Calculations with WC in ABINIT are used to track down the biaxial strain in the (111) plane at which the density of MgO (rock salt) comes to 3.631 g/cm³, allowing a margin of 0.010 g/cm³. Runs are available at -3.6, -2.4, -1.2 and 0 % and at no other settings.

To begin with, a run at −2.4 % gives 3.711 g/cm³.

It is known that stretching a crystal usually lowers its density. Since the value found so far is too high, the search shifts accordingly to −1.2 %, where the result is 3.636 g/cm³. This is within the tolerance of the target value, so no further runs are needed.